## Mean nearest-neighbour distance of Ni3RuSiGe3 (Pm) as a function of biaxial strain in the (001) plane

Here the mean nearest-neighbour distance of Ni3RuSiGe3 (Pm) should come out at 2.335 Å, within 0.002 Å. The unknown is the biaxial strain in the (001) plane. We search for it with PBEsol runs in VASP. We can only run the calculations at -2.4, -1.2, 0, +1.2 and +2.4 %.

At 0 %, the starting point, the value is 2.344 Å. The result so far is too high. Physics gives a guide here: stretching a crystal usually moves its atoms apart. Following it, we choose -1.2 % and obtain 2.336 Å. That is close enough to 2.335 Å. The search stops after two runs.